For GeSn (zinc blende), we looked for the biaxial strain in the (001) plane at which the mean nearest-neighbour distance was 2.635 Å, give or take 0.001 Å. We ran MACE-MPA-0 in MACE 0.3.16 at one setting after another. We could only run calculations at -1.6, -0.8, 0, +0.8 and +1.6 %, so we limited the search to these settings.

The first run, at +0.8 %, gave 2.650 Å.

At this point the value was too high. We knew that stretching a crystal usually moves its atoms apart, so we chose -0.8 % as the next setting, on the side that this pointed to. It gave 2.640 Å.

The last two runs defined a straight line, which met the target at about -1.60 %. We chose -1.6 % as the nearest setting, and it gave 2.635 Å.

Since this was close enough to the target of 2.635 Å, no further runs were needed.